Reaching a set mean nearest-neighbour distance in TaNb2VN4 (Pmm2) by varying the biaxial strain in the (001) plane

The question is which biaxial strain in the (001) plane gives TaNb2VN4 (Pmm2) a mean nearest-neighbour distance of 2.1810 Å, to within 0.0007 Å. I answered it with r2SCAN calculations in VASP. Runs are only available at 0, +1, +2 and +3 %.

A first run at 0 % gives 2.1721 Å. So far the result is too low. Because stretching a crystal usually moves its atoms apart, the setting moves to +2 %, which gives 2.1834 Å. Since the target falls between 0 % and +2 %, I tried +1 % in between and got 2.1805 Å. That is close enough, so the search stops after three runs.